Finding the pressure that gives Mn3Ge (P6_3/mmc) its wanted lattice parameter c

For Mn3Ge (P6_3/mmc), we search for the pressure that brings the lattice parameter c to 4.0156 Å, within 0.0040 Å. Each run uses SOGGA in VASP. Only the settings 0, 4, 8, 12 and 16 GPa are available for a run, and the search stays within them.

The search begins at 0 GPa, which gives 4.0996 Å. So far the value is too high. We know that pressure usually shortens the lattice parameters. This points to 8 GPa as the next setting, and it yields 4.0520 Å. We continue in the same direction to 12 GPa, since the last step did not go far enough. The result is 4.0326 Å. A linear estimate from the last two runs puts the target near 15.5 GPa. We run the nearest available setting, 16 GPa, and obtain 4.0156 Å. That is close enough to the target of 4.0156 Å, and the search ends here.

The table below lists every run described above, in the order in which we make them.

```
pressure (GPa)   c (Å)
0               4.0996
8               4.0520
12              4.0326
16              4.0156
```